For HfTi2WO8 (Cm), we vary the strain along [010] under uniaxial stress until the mean nearest-neighbour distance matches 1.911 Å to within 0.001 Å, calculated with PBEsol in SIESTA. Runs can be carried out only at 0, +1.5, +3 and +4.5 %, with no intermediate settings.

A first calculation at +4.5 % returns 1.914 Å. +1.5 % is chosen next because the value is too high and stretching a crystal usually moves its atoms apart. This run gives 1.906 Å. A straight line through the last two runs reaches the target at about +3.4 %. The nearest available setting, +3 %, gives 1.911 Å. The search is complete after three runs, since this value matches the target within the tolerance.

The complete sequence of runs is given in the table below.

```json
[
  {"strain (%)": 4.5, "mean nearest-neighbour distance (Å)": 1.914},
  {"strain (%)": 1.5, "mean nearest-neighbour distance (Å)": 1.906},
  {"strain (%)": 3, "mean nearest-neighbour distance (Å)": 1.911}
]
```